## The thickness of a film with (110) faces at which AlAu2 (I4/mmm) attains a prescribed density of states near the Fermi level

The question is at which thickness of a film with (110) faces the density of states near the Fermi level of AlAu2 (I4/mmm) reaches 0.39 states/eV per atom, within 0.01 states/eV per atom. It is answered by calculations with LDA in GPAW 26.7.0. At settings other than 4.7, 7, 9.4 and 11.7 Å, no runs could be done.

Starting at 9.4 Å, one obtains 0.25 states/eV per atom. As the value is too low and its dependence on the setting is not yet known, a second calculation is performed at 11.7 Å. It yields 0.24 states/eV per atom. The step was in the wrong direction. Going to the opposite side, at 7 Å, gives 0.32 states/eV per atom. The change was in the right direction but insufficient, so the setting is moved further to 4.7 Å. This gives 0.39 states/eV per atom. This lies within the tolerance, and the search ends after four runs.

For reference, the complete sequence of runs is given below.

| thickness (Å) | DOS within 0.2 eV of the Fermi level (states/eV per atom) |
|---|---|
| 9.4 | 0.25 |
| 11.7 | 0.24 |
| 7 | 0.32 |
| 4.7 | 0.39 |